The aim here is to find the strain along [110] under uniaxial stress at which CuS (P4_2/mmc) has a transverse strain of -0.807 %, within 0.100 %, using r2SCAN calculations in VASP 6.6.1. Only the settings -3, -1.5, +1.5 and +3 % are available for runs in this workflow.

We start at +3 %, which gives -1.542 %. Because a crystal that is stretched in one direction usually shrinks across it and the current value is too low, the workflow selects -1.5 % as the next setting. It returns 0.736 %. The last two runs, joined by a straight line, point to about +1.5 %. Running at the nearest available setting, +1.5 %, gives -0.760 %. This lies within the tolerance, so the search ends.

For reference, the runs are tabulated below in the sequence in which they were made.

```
strain (%)  transverse strain (%)
3                          -1.542
-1.5                        0.736
1.5                        -0.760
```